The goal here is to find, among 12 crystals of space group P4/mmm, one with a maximum zone-centre phonon frequency without LO shift of 287.59 cm⁻¹, within 20.00 cm⁻¹. Candidates were calculated one after another with PBE in VASP 6.6.1.

The table below gives the mean atomic mass of each candidate, which is known beforehand.

```
candidate,mean atomic mass (u)
TiNbC2,41.20
LiPSe2,48.96
TaCoRu2,110.51
NaBiTe2,121.79
Sn2SeS,87.11
Li2MgBi,61.79
Ga2Ir,110.56
CaMgF4,23.40
TiAlCu2,50.49
SrZrAl2O6,32.88
ZrAl,59.10
Ca2ScNbO6,31.40
```

The choice is guided by earlier results for crystals of space group P4/mmm. In these, crystals with a higher mean atomic mass mostly have a lower maximum zone-centre phonon frequency without LO shift.

The first candidate is LiPSe2, whose maximum zone-centre phonon frequency without LO shift comes out at 348.25 cm⁻¹. Too high, so we looked for a higher mean atomic mass. The choice is ZrAl, whose mean atomic mass is 59.10 u, and the result is 275.51 cm⁻¹. So this is the crystal we were after, and no further candidates need checking.